## Finding a target mean nearest-neighbour distance among crystals of space group P-3m1 that contain platinum

In this exercise I search 13 crystals of space group P-3m1 that contain platinum for a mean nearest-neighbour distance of 2.50 Å, within 0.03 Å, calculating one candidate at a time with PBEsol in VASP. For each candidate I already have the mean atomic mass, shown in the table below.

| candidate | mean atomic mass (u) |
|---|---|
| K2PtC2 | 59 |
| NiPtS2 | 79 |
| Na4PdPtC4 | 44 |
| Rb2ZnPtCl6 | 64 |
| Cu2Pt3 | 142 |
| Sc3Au2Pt | 121 |
| Rb2PtC2 | 78 |
| CrPtTe4 | 126 |
| K2PtF6 | 43 |
| PtRu5 | 117 |
| ZnHgPt2Si4 | 96 |
| Pt3Si2 | 128 |
| Ga2Pt9Sn | 168 |

In earlier results for crystals of space group P-3m1 that contain platinum, the mean atomic mass and the mean nearest-neighbour distance mostly rise together: a higher mean atomic mass usually means a larger mean nearest-neighbour distance. I let this guide the search.

Starting with CrPtTe4, I find 2.68 Å. Too high. The next candidate should have a lower mean atomic mass, so I pick ZnHgPt2Si4 (96 u), which gives 2.50 Å. That fits 2.50 Å within the tolerance, and the search ends after two runs.